Which of 11 crystals of space group P4/mmm that contain sulfur has an elastic constant C13 of 7 GPa, within 1 GPa? The elastic constant C13 is calculated with MACE-MPA-0 in MACE 0.3.16, one candidate at a time.

Earlier calculations give the mean nearest-neighbour distance for every candidate, as listed below.

```json
[
  {"candidate": "YCd4SbS2O2", "mean nearest-neighbour distance (Å)": 2.475},
  {"candidate": "EuZrSO2", "mean nearest-neighbour distance (Å)": 2.359},
  {"candidate": "CaZrSO2", "mean nearest-neighbour distance (Å)": 2.341},
  {"candidate": "Mg2CdSnS4", "mean nearest-neighbour distance (Å)": 2.672},
  {"candidate": "CdPbS2", "mean nearest-neighbour distance (Å)": 2.886},
  {"candidate": "Na3SeS2", "mean nearest-neighbour distance (Å)": 2.936},
  {"candidate": "YTiSO2", "mean nearest-neighbour distance (Å)": 2.199},
  {"candidate": "BaTiSO2", "mean nearest-neighbour distance (Å)": 2.302},
  {"candidate": "GdTiSO2", "mean nearest-neighbour distance (Å)": 2.203},
  {"candidate": "BaRuSO2", "mean nearest-neighbour distance (Å)": 2.325},
  {"candidate": "CdHgS2", "mean nearest-neighbour distance (Å)": 2.774}
]
```

For crystals of space group P4/mmm that contain sulfur, earlier results link the mean nearest-neighbour distance to the elastic constant C13: where the mean nearest-neighbour distance is larger, the elastic constant C13 is mostly lower. The choice of candidates follows this.

1. The first candidate is CaZrSO2, with an elastic constant C13 of 34 GPa.
2. This is too high, so a crystal with a larger mean nearest-neighbour distance is next: CdHgS2, at 2.774 Å. It gives 53 GPa.
3. CdHgS2 goes against the rule of thumb and moves away from the target. Other factors than the mean nearest-neighbour distance play a part, and the search goes on. With the value too high, the next candidate is Na3SeS2, with a larger mean nearest-neighbour distance (2.936 Å). It yields 8 GPa.

This is the crystal sought. The search took three runs.